**Screening crystals that contain selenium by band gap**

Among 15 crystals that contain selenium, we seek one with a band gap of 3.438 eV within 0.060 eV. The calculations use AM05 as implemented in VASP 6.6.1, one candidate at a time. The geometries come from an earlier relaxation with r2SCAN.

The mean atomic mass is already known for every candidate, as listed below.

```
candidate	structure	mean atomic mass (u)
SeO2	P2_12_12_1	36.99
Sr2Cu2SeSF2	P4mm	56.42
Hg8Te6SeS	Pmm2	155.08
La2AlFeSe6	Fm-3m	83.45
ZnCd3Se4	R-3m	89.81
Ga2HgSe4	I-4	93.70
Ga4TeSeS2	Cm	68.70
ZnCdSe2	P-4m2	83.93
Sn8Pb2Te8SeS	Cmmm	124.80
ZnCd5Te4Se2	P3m1	107.98
Cs4Si3Se3	Fmm2	85.28
Ga4TeSeS2	Amm2	68.70
NaLiTaNbSe6	Amm2	77.76
MgCd5Te4Se2	P3m1	104.56
NaLiTaNbSe6	Cm	77.76
```

Previous results on crystals that contain selenium indicate that the band gap is mostly smaller where the mean atomic mass is higher. The search relies on this trend. We compute MgCd5Te4Se2 first and obtain 0.454 eV. The result undershoots. A lower mean atomic mass should help, so we take Sr2Cu2SeSF2 (56.42 u). It returns 1.393 eV. Since the value is below the target, we try SeO2, with a lower mean atomic mass of 36.99 u. This gives 3.418 eV. This crystal is therefore the one sought, and the search ends.